For PtSi (Pnma), which share of Si replaced by Ge brings the mean nearest-neighbour distance to 2.5127 Å, within 0.0030 Å? We calculate it with PBE, using GPAW. The settings we can actually compute are 0, 25, 50, 75 and 100 %, and no others.

Run one, at 25 %: 2.4521 Å. Too low, and with a single point the direction is unclear. A second run at 75 % gives 2.4897 Å.

Good direction, not there yet. Going further to 100 % gives 2.5123 Å. That is within the tolerance, so the search stops here.